Adjustment of strain along [0001] under uniaxial stress to reach a prescribed mean nearest-neighbour distance for Nb3Co7Mo3 (R3m)

At which strain along [0001] under uniaxial stress does the mean nearest-neighbour distance of Nb3Co7Mo3 (R3m) come to 2.469 Å, within 0.002 Å? This is answered by PBE calculations carried out in the unnamed code. Runs are restricted to -2, -1, 0, +1 and +2 %, and no other settings can be used.

A first run is made at 0 %, giving 2.488 Å. It is known that stretching a crystal usually moves its atoms apart. With the current value too high, -1 % was therefore chosen next, and 2.482 Å was obtained. The linear estimate based on the last two runs is -3.2 %. Taking the nearest available setting, -2 %, yields 2.468 Å. With this, 2.469 Å is matched within the tolerance after three runs, and the search is closed.